In search of the right biaxial strain in its plane: the maximum zone-centre phonon frequency without LO shift of MoSe2 (single layer)

For MoSe2 (single layer), I searched for the biaxial strain in its plane that sets its maximum zone-centre phonon frequency without LO shift to 356 cm⁻¹, within 1 cm⁻¹, using r2SCAN in VASP. Only the following settings could be computed: -2, -1, 0, +1 and +2 %.

At +2 %, the result is 349 cm⁻¹. Because I had started at an extreme setting and fallen short, there was only one direction left to go. I moved to +1 % and obtained 350 cm⁻¹. I moved the right way but fell short, so next came −1 %, which gives 356 cm⁻¹. That result lies within the tolerance, so three runs were all it took.

I have gathered all of these runs in the table that follows, listed in the order I ran them.

\begin{tabular}{lr}
\hline
strain (\%) & max. phonon at Γ, no LO shift (cm⁻¹) \\
\hline
2 & 349 \\
1 & 350 \\
-1 & 356 \\
\hline
\end{tabular}